## Which biaxial strain in the (001) plane gives Cd6Te3SeS2 (Cm) the wanted band gap

For Cd6Te3SeS2 (Cm), the biaxial strain in the (001) plane is varied until the band gap reaches 0.29 eV, within 0.01 eV. Each value comes from LDA in Quantum ESPRESSO. The calculations can be run at -2, -1, 0, +1 and +2 % and at no other settings.

At 0 %, the calculation gives 0.35 eV.

The value is too high. With a single point the direction is unclear, so we try -2 %, which gives 0.29 eV. With this result inside the tolerance, the search is complete.